# Matching the transverse strain of TiSnPb2O6 (R3m) to a goal through the strain along [0001] under uniaxial stress

The question here is at which strain along [0001] under uniaxial stress the transverse strain of TiSnPb2O6 (R3m) reaches -0.27 %, within 0.03 %. We answer it with PBE calculations in GPAW 26.7.0. The available settings are limited to -1.6, -0.8, +0.8 and +1.6 %.

We start at -0.8 % and get 0.16 %. Our current value is too high, and a crystal that is stretched in one direction usually shrinks across it. The search therefore moves to +0.8 %, which gives -0.14 %. A linear estimate from the last two runs points to about +1.49 %. The nearest setting we can use is +1.6 %, and it gives -0.28 %. The result is close enough to the target, so we are done after three runs.